To find the pressure that gives MgO (P6_3/mmc) a minimum direct gap of 3.57 eV within 0.03 eV, I ran a series of PBEsol calculations with VASP. I could run the calculations only at the following settings: 0, 4, 8, 12 and 16 GPa.

My first calculation was made at 0 GPa and gave 3.28 eV.

Since the first result, taken at the outermost setting, was too low, only one direction was left to explore. The next run used 8 GPa and returned 3.55 eV.

The target is met at 8 GPa, with 3.55 eV.